Among 13 gallium vacancies, we look for a defect formation energy of 1.23 eV, within 0.30 eV. Calculations with SevenNet-0 in SevenNet handle one candidate at a time. The following table shows the outward shift of the neighbours of each candidate. These values come from earlier calculations.

| candidate | crystal structure | defect | mean outward shift of neighbours (Å) |
|---|---|---|---|
| ScGaCu2O4 | P-3m1 | Ga vacancy, cell of 31 atoms | 0.194 |
| Ga4InSb5 | R3m | Ga vacancy (site 3 of 4), cell of 29 atoms | -0.253 |
| Al2GaAs2P | P3m1 | Ga vacancy, cell of 23 atoms | -0.268 |
| GaInO3 | R3c | Ga vacancy, cell of 39 atoms | 0.184 |
| Li3Ga2Ag3 | P-6m2 | Ga vacancy (site 2 of 2), cell of 23 atoms | 0.014 |
| Al2GaAs3 | Cc | Ga vacancy, cell of 35 atoms | -0.257 |
| AlGa2InO6 | R3 | Ga vacancy (site 2 of 2), cell of 39 atoms | 0.174 |
| GaInN2 | P3m1 | Ga vacancy (site 2 of 2), +2.4% biaxial strain in the (0001) plane, cell of 31 atoms | 0.347 |
| GaF3 | R-3c | Ga vacancy, cell of 31 atoms | 0.008 |
| Al4Ga3AsP6 | R3m | Ga vacancy (next to 3 As and 1 P), cell of 55 atoms | -0.316 |
| Ga2InN3 | P6_3mc | Ga vacancy (site 1 of 2), cell of 35 atoms | 0.374 |
| Ga2CdTe4 | I-4 | Ga vacancy (site 2 of 2), cell of 34 atoms | -0.592 |
| YGa5Co | P4/mmm | Ga vacancy (12-fold site), cell of 27 atoms | -0.050 |

Past calculations on gallium vacancies point to a trend. A larger outward shift of the neighbours mostly comes with a higher defect formation energy. This guides the choice of candidates.

First up is the Ga vacancy in GaInN2, with a result of 6.57 eV. The result is too high. The next pick is the Ga vacancy in Ga4InSb5, with a smaller outward shift of the neighbours of -0.253 Å. It returns 1.34 eV. This crystal matches 1.23 eV closely enough. The search is over.